**Choosing the strain along [010] under uniaxial stress that gives Ni3B (Pnma) a wanted mean nearest-neighbour distance**

We look for the strain along [010] under uniaxial stress at which Ni3B (Pnma) has a mean nearest-neighbour distance of 2.0191 Å. A deviation of up to 0.0004 Å is accepted. The calculations use PET-OMat-S in UPET. The only settings that can be computed are -2.4, -1.2, 0, +1.2 and +2.4 %.

The first run is at 0 %. It gives 2.0215 Å. The first value lies above the target. One run cannot tell which way to move. A second run at +2.4 % gives 2.0190 Å.

The result lies within the tolerance. The search took two runs in total. By interpolation, the setting for exactly 2.0191 Å is about +2.30 %.